Search among crystals that contain germanium for a given density

The question is which of 12 crystals that contain germanium reaches a density of 13.841 g/cm³, within 0.400 g/cm³. Each candidate is calculated in turn, with PBEsol in VASP.

The mean atomic mass is already known for each candidate:

| candidate | structure | mean atomic mass (u) |
|---|---|---|
| Be2Ge2Pb | P4/nmm | 74.10 |
| Hf2GeSnO8 | Pmmn | 56.36 |
| Mg2Zn2SiGeO8 | Cm | 29.15 |
| NiPtGe | Pmn2_1 | 108.80 |
| SiGeS2O2 | C2 | 32.81 |
| TiGe | Cmcm | 60.25 |
| IrRuGe | P4/nmm | 121.97 |
| GeSn3Se3S5 | P1 | 68.83 |
| ZnGa2GeO6 | P-6m2 | 37.34 |
| Ge7Sn5 | Cm | 91.83 |
| Hf4SiGeN8 | C2/m | 66.20 |
| La2MgGeO6 | R-3 | 47.07 |

The choice uses a trend seen before in crystals that contain germanium. Crystals of this kind with a higher mean atomic mass mostly have a higher density.

Mg2Zn2SiGeO8 is calculated first. The density is 4.229 g/cm³.

The last result is too low, so the search moves to a higher mean atomic mass. NiPtGe (108.80 u) gives 13.030 g/cm³.

A straight line through the last two results puts the target at a mean atomic mass of about 116.14 u. Closest among those left is IrRuGe (121.97 u), which gives 13.778 g/cm³.

It meets the target of 13.841 g/cm³ within the tolerance. The search stops after three runs.